Finding the pressure that gives MnAu2 (I4/mmm) a chosen Fermi velocity

For MnAu2 (I4/mmm), we look for the pressure at which the Fermi velocity equals 9.2 ×10⁵ m/s within 0.1 ×10⁵ m/s. Each run uses r2SCAN in GPAW 26.7.0. The geometries rest on PBE, with which we relax each crystal before the calculations reported here. Our calculations admit no settings other than 0, 5, 10 and 15 GPa.

The search opens with a run at 0 GPa. It yields 8.8 ×10⁵ m/s. The search begins at one end of the available settings. The result lies below the target, which points the search inward. The run with 5 GPa follows and gives 9.3 ×10⁵ m/s. With this value inside the tolerance, the search stops. It takes two runs in all.